Target mean nearest-neighbour distance of GaAs (wurtzite): determination of the required strain along [1-100] under uniaxial stress

Sought is the strain along [1-100] under uniaxial stress at which GaAs (wurtzite) has a mean nearest-neighbour distance of 2.438 Å, within 0.001 Å. Calculations with Tersoff in LAMMPS 22 Jul 2025 are used. Runs are restricted to -2.4, -1.6, -0.8 and 0 %, and no other settings can be used.

At 0 %, a value of 2.448 Å is obtained. It is known that stretching a crystal usually moves its atoms apart. With the current value too high, -0.8 % was therefore chosen next, and 2.439 Å was obtained. With this, 2.438 Å is matched within the tolerance after two runs, and the search is closed.